Crystals that contain cadmium: matching a target longitudinal speed of sound

Target: a longitudinal speed of sound of 4.068 km/s, within 0.040 km/s. The candidates are 9 crystals that contain cadmium. Their longitudinal speed of sound is calculated one by one with PBEsol in SIESTA. The table below gives the known mean atomic mass of each candidate.

| candidate | structure | mean atomic mass (u) |
|---|---|---|
| MgCd3Se2S2 | Cmm2 | 72.95 |
| CdCN2 | R-3m | 38.11 |
| CdTe | rock salt | 120.00 |
| ZnCd3SeS3 | R3m | 72.22 |
| InCdPS | R3m | 72.57 |
| ZnCdHg2S4 | P-42m | 88.40 |
| Cd8Te4SeS3 | P3m1 | 99.05 |
| CdHgS2 | P3m1 | 94.28 |
| Cd2TeS | P4/mmm | 96.12 |

Among crystals that contain cadmium, a higher mean atomic mass mostly goes with a lower longitudinal speed of sound. Earlier results show this. The choice of candidate follows from it. First candidate: InCdPS. The calculation gives 4.564 km/s. Too high. The next pick is Cd2TeS, whose mean atomic mass is higher, at 96.12 u. The result is 4.074 km/s. This is the crystal sought. The search is complete.